### Locating a desired elastic constant C44 among crystals that contain tantalum

Among 11 crystals that contain tantalum, we searched for one with an elastic constant C44 of 181.19 GPa, within 5.00 GPa, calculating the elastic constant C44 with PET-OMat-S in UPET 0.3.1 for one candidate at a time. The formation energy of each candidate, known from earlier calculations, is listed below.

| candidate | structure | formation energy (eV/atom) |
|---|---|---|
| TaWMoC2 | R3m | −0.159 |
| TaNb3C4 | R-3m | −0.553 |
| ZrTa5C6 | P-3m1 | −0.704 |
| Ti2TaWN2 | P4mm | −0.560 |
| TaNbCo12Mo2 | P-6m2 | −0.138 |
| TaAl2C2 | P6_3/mmc | −0.163 |
| TaMnAl10 | P312 | −0.145 |
| Ta2VP3 | P-6 | −0.281 |
| TaPt | P4/nmm | −0.622 |
| TaNb4P5 | P-6m2 | −0.976 |
| Ti2Ta2NiRu5 | P4mm | −0.405 |

Candidates were chosen according to earlier findings for crystals that contain tantalum, in which a higher formation energy mostly accompanied a lower elastic constant C44. The first candidate was Ti2TaWN2, with a calculated elastic constant C44 of 80.10 GPa. This result was too low, so a crystal with a lower formation energy was taken next: TaNb4P5, with −0.976 eV/atom, gave 178.39 GPa. The result met the target of 181.19 GPa within the tolerance, and this crystal was taken as the one sought.